Tuning the lattice parameter c of Ge5Se3S2 (C2/m) by pressure

Question: at which pressure does the lattice parameter c of Ge5Se3S2 (C2/m) reach 9.403 Å, within 0.003 Å? Calculations with PBEsol in VASP are used to answer it. Only the following settings can be checked: 0, 0.5, 1 and 1.5 GPa.

First, at 0.5 GPa: 9.444 Å. Current result: too high. It is known that pressure usually shortens the lattice parameters. That points to 1 GPa, which gives 9.422 Å. The next setting comes from a straight line through the last two runs, which hits the target at roughly 1.43 GPa. Nearest available is 1.5 GPa, with 9.402 Å. With 9.402 Å at 1.5 GPa, the target is reached in three runs.

The table below gives every run from this memo, in order of execution.

| pressure (GPa) | c (Å) |
|---|---|
| 0.5 | 9.444 |
| 1 | 9.422 |
| 1.5 | 9.402 |